Finding the strain along [11-20] under uniaxial stress that gives Ga3In5Se8 (P3m1) a chosen minimum direct gap

Which strain along [11-20] under uniaxial stress gives Ga3In5Se8 (P3m1) a minimum direct gap of 0.959 eV, within 0.010 eV? To find out, we calculate the minimum direct gap with r2SCAN+D3(BJ) in GPAW at several settings. The choice is restricted to -1, 0, +1 and +2 %, since these are the only settings at which a run can be made.

The first run, at 0 %, gives 0.890 eV. This is too low, and a single run does not tell us which way to go. A second run at -1 % gives 0.957 eV. The search is finished, since this value is close enough to 0.959 eV. It took two runs.